# Screening crystals with the cubic perovskite structure that contain oxygen by refractive index

The task is to find, among 11 crystals with the cubic perovskite structure that contain oxygen, one with a refractive index of 2.860 within 0.010. Candidates are calculated one after another using PBE in VASP. The table below lists the band gap of every candidate, taken from earlier calculations.

```
candidate  band gap (eV)
NaTaO3             2.271
TaAgO3             1.709
SrTiO3             1.804
KNbO3              1.512
CaHfO3             3.675
HfGeO3             1.440
KTaO3              2.108
LiTaO3             2.326
HfPbO3             2.415
CaTiO3             1.863
LaAlO3             3.487
```

In earlier results for crystals with the cubic perovskite structure that contain oxygen, crystals with a larger band gap have usually had a lower refractive index. The search makes use of this trend.

Our first candidate, CaTiO3, gives 2.508. This is too low, so the next candidate should have a smaller band gap: HfGeO3, with 1.440 eV. It gives 2.859. The target of 2.860 is met within the tolerance, so this is the crystal we wanted.